For Si3Ge (P3m1), the biaxial strain in the (0001) plane is sought at which the elastic constant C33 comes to 223.85 GPa, with a tolerance of 1.00 GPa. Each run uses PBEsol as implemented in Quantum ESPRESSO 7.5. The available runs are restricted to the settings -3, -2, -1 and 0 %.

The initial run is made at 0 % and gives 201.21 GPa.
Because the initial run was made at the extreme setting and its value was too low, the search could continue in one direction only. At -2 % the value is 215.74 GPa.
The last two results, joined by a straight line, reach the target at roughly -3.1 %. At -3 %, the nearest available setting, the result is 223.84 GPa.
The target of 223.85 GPa is reached at -3 %, where the result is 223.84 GPa, after three runs.